Search for the biaxial strain in the (001) plane at which GaB2N3 (Imm2) reaches a target strain normal to the plane

This section describes a search for the biaxial strain in the (001) plane that brings the strain normal to the plane of GaB2N3 (Imm2) to 0.48 %, with a tolerance of 0.10 %. All runs use PBEsol in SIESTA. Runs are possible at the following settings only: -1.6, -0.8, +0.8 and +1.6 %.

The first run is made at +1.6 % and gives -1.06 %.

So far the result is too low. It is known that a crystal that is stretched in a plane usually gets thinner across it. The search is therefore moved to +0.8 %, and -0.53 % is obtained.

From a linear estimate based on the last two results, the target is expected near -0.72 %. The closest setting that can be used is -0.8 %, where 0.52 % is obtained.

With this result inside the tolerance, the search is complete after three runs.